Calculations with PBEsol in GPAW 26.7.0 are used to identify, among 14 crystals that contain tin, a crystal with a minimum direct gap of 2.3 eV, within 0.1 eV. Candidates are taken one at a time. The structures used here had been relaxed previously with a separate method, rev-vdW-DF2. The candidates and their known mean atomic mass are listed below.

| candidate | mean atomic mass (u) |
|---|---|
| Sn4SeS3 (Pm) | 81 |
| MgGeSn2O4 (Cm) | 50 |
| Sn3SO6 (P2_1/m) | 48 |
| Ge3SnSe2S2 (Pm) | 70 |
| BaSnO2 (Pma2) | 72 |
| SnPbO2 (Pma2) | 89 |
| ZnSn3O4 (Cm) | 61 |
| Ge2Sn2TeSe3 (Pm) | 93 |
| Ge2SnTeSe2 (P3m1) | 92 |
| MgSn3O4 (P4mm) | 56 |
| Ge7SnSe6S2 (Pm) | 73 |
| Ge2Sn2Te3Se (Pm) | 106 |
| GeSnSe2 (Pmc2_1) | 87 |
| SnPbO3 (P4mm) | 75 |

For crystals that contain tin, a higher mean atomic mass has in earlier results usually been accompanied by a smaller minimum direct gap. The next candidate was selected accordingly. Starting with Ge3SnSe2S2, the calculated value is 0.9 eV. The result lies below the target, so Sn3SO6, whose mean atomic mass is lower at 48 u, is calculated next. It yields 2.3 eV. This crystal is therefore the one sought.